We searched for the pressure that brought the lattice parameter a of Zn4SiGeSn2O12 (R3) to 5.1002 Å, within 0.0030 Å, using PBE calculations in the unnamed plane-wave code. Only the settings 0, 2.5, 5 and 10 GPa were accessible to the calculations.

Starting at 0 GPa, the calculation returned 5.1677 Å. The value at that point was too high. Since pressure usually shortens the lattice parameters, the next run used 5 GPa, which gave 5.1320 Å.

The last two runs, joined by a straight line, pointed to about 9.5 GPa. The next run was therefore made at 10 GPa, the nearest available setting, and gave 5.1008 Å. The value fell within the tolerance around the target of 5.1002 Å, which ended the search.